To find a band gap of 3.660 eV within 0.100 eV among 15 crystals that contain hafnium, candidates are calculated one at a time with r2SCAN in VASP. Structural relaxation was carried out beforehand with PBE.

Known values of mean atomic mass for the candidates are given below.

```json
[
  {"candidate": "HfAl2PbO6", "structure": "R32", "mean atomic mass (u)": 54},
  {"candidate": "Zr2HfCN2", "structure": "Imm2", "mean atomic mass (u)": 67},
  {"candidate": "CaLiLaHf3O9", "structure": "P3m1", "mean atomic mass (u)": 58},
  {"candidate": "HfTa2O6", "structure": "P-3m1", "mean atomic mass (u)": 71},
  {"candidate": "HfTiO4", "structure": "P2_1/m", "mean atomic mass (u)": 48},
  {"candidate": "ScHf3Al12", "structure": "P4mm", "mean atomic mass (u)": 57},
  {"candidate": "KHfAsCl2", "structure": "P-6m2", "mean atomic mass (u)": 73},
  {"candidate": "HfTiSi2Ge2", "structure": "C2", "mean atomic mass (u)": 71},
  {"candidate": "Ba2HfTiO6", "structure": "P4mm", "mean atomic mass (u)": 60},
  {"candidate": "HfVW", "structure": "Imma", "mean atomic mass (u)": 138},
  {"candidate": "Hf4Ni4Si3Ge", "structure": "P-43m", "mean atomic mass (u)": 92},
  {"candidate": "BaSrHfTiO6", "structure": "Pmmm", "mean atomic mass (u)": 55},
  {"candidate": "NaLiHfWO6", "structure": "R3", "mean atomic mass (u)": 49},
  {"candidate": "HfNiSi2Ge2", "structure": "F222", "mean atomic mass (u)": 73},
  {"candidate": "HfTi2O6", "structure": "P-3m1", "mean atomic mass (u)": 41}
]
```

Among crystals that contain hafnium, a higher mean atomic mass has mostly gone with a smaller band gap in earlier results. The choice is guided by this.

The search begins with Hf4Ni4Si3Ge, with a band gap of 0.763 eV. The value falls short of the target, so HfTiO4, with a lower mean atomic mass of 48 u, comes next and gives 3.606 eV. The search therefore ends here, with this crystal as the one sought.